Tuning the birefringence of K2MgH4 (I4/mmm) by biaxial strain in the (001) plane

This workflow looks for the biaxial strain in the (001) plane that brings the birefringence of K2MgH4 (I4/mmm) to -0.0401, allowing a deviation of 0.0010, and answers the question with PBEsol calculations in the unnamed plane-wave code. The available settings are 0, +1.2, +2.4 and +3.6 %, and runs at any other setting are not possible.

A first calculation at 0 % yields -0.0315. With the starting setting at the edge of what is available and its result above the target, the search can only proceed in one direction. It moves to +2.4 %, where the calculation returns -0.0474.

A linear estimate based on the last two runs gives about +1.3 %, and the run at the nearest available setting, +1.2 %, results in -0.0396. The value is close enough to the target, and the workflow ends the search at this point.

The table below lists every run described above, in the order in which it was made.

| strain (%) | birefringence, extraordinary less ordinary index |
|---|---|
| 0 | -0.0315 |
| 2.4 | -0.0474 |
| 1.2 | -0.0396 |